The aim is to find the biaxial strain in the (0001) plane at which the in-plane stress of ZrTaNb2N4 (P3m1) reaches 7.044 GPa, to within 2.000 GPa. This is answered with r2SCAN calculations in VASP. The available runs are restricted to -2.4, -1.2, +1.2 and +2.4 %.

A first calculation at -1.2 % returns -9.156 GPa. It is known that more stretching needs more tensile stress. With the present value too low, the search therefore moves to +2.4 %, which returns 15.569 GPa. Fitting a straight line to the last two results puts the target at roughly +1.2 %. The closest setting that can be used is +1.2 %, and it gives 8.255 GPa. That lies within tolerance of the target of 7.044 GPa, and the search stops after three runs.

The following table sets out all of the runs above, in the order in which they were performed.

```
strain (%)	in-plane stress (GPa)
-1.2	-9.156
2.4	15.569
1.2	8.255
```